## How to tune the mean nearest-neighbour distance of In2Ge2O7 (Fd-3m) through the pressure

Our goal is a mean nearest-neighbour distance of 1.9336 Å for In2Ge2O7 (Fd-3m), within 0.0008 Å, and the setting we can change is the pressure. We find it by running r2SCAN+D3(BJ) calculations in VASP. Only the following settings are open to us for calculations: 0, 2, 4 and 6 GPa. Any answer must come from one of these.

Our first calculation is at 0 GPa, and the result is 1.9439 Å.

Let us use what we know from physics. The current value is too high, and pressure usually brings the atoms closer together. That points us toward 2 GPa, and the calculation gives 1.9387 Å.

If we draw a straight line through the last two results, it meets the target at roughly 4.0 GPa. We take the closest available setting, 4 GPa, and get 1.9337 Å.

This is close enough to the target of 1.9336 Å, so the search ends after three runs.